The aim here is a lattice parameter a of 4.8688 Å for SiO2 (P4_2/mnm), accurate to 0.0300 Å, and the setting to vary is the share of Si replaced by Hf. All runs use SevenNet-l3i5 in SevenNet. It is worth stating the constraint explicitly: the only settings available for runs are 0, 25, 50, 75 and 100 %.

The first calculation is done at 50 %. It gives 4.5610 Å. That is too low, and from one run we cannot tell which way to go. So we try 75 % as well, which gives 4.7071 Å. Since the change went the right way but not far enough, the next run is at 100 %. It gives 4.8639 Å. This result is within the tolerance, so the search is finished.